This workflow searches 11 films that contain germanium for an electron affinity of 3.5 eV, accepting results within 0.1 eV. Each candidate is calculated in turn with PBE in GPAW 26.7.0.

For reference, the table below lists the mean nearest-neighbour distance of every candidate, taken from earlier calculations.

| candidate | crystal structure | film | mean nearest-neighbour distance (Å) |
|---|---|---|---|
| Ge2TeS(010) | Cm | 16.1 Å | 2.5319 |
| HfGeO4(010) | Cmmm | 10.0 Å | 1.9632 |
| SiGe2C3(010) | Cm | 9.6 Å | 1.7393 |
| Ge2SnTeSe2(11-20) | P3m1 | 4.1 Å | 2.6738 |
| CaAl2Ge2(11-20) | P-3m1 | 8.4 Å | 2.6314 |
| Cu2GeO4(101) | I-42m | 4.1 Å | 1.8062 |
| Si3Ge2C(100) | I-4m2 | 3.6 Å | 2.1002 |
| GeSn2C(11-20) | P3m1 | 3.9 Å | 2.2186 |
| GePbSe2(110) | P4/mmm | 11.9 Å | 2.7091 |
| Ge2SnPb(11-20) | P3m1 | 4.5 Å | 2.6825 |
| SrMoGeO6(11-20) | P312 | 10.3 Å | 1.8769 |

In earlier results for films that contain germanium, crystals whose mean nearest-neighbour distance is larger mostly have an electron affinity that is smaller. This trend steers the search. For the first candidate, Cu2GeO4(101), the result is 6.8 eV. As the value exceeds the target, a crystal with a larger mean nearest-neighbour distance is chosen next. This is GePbSe2(110), at 2.7091 Å, and the result is 3.6 eV. That matches the target within the tolerance, and the search stops.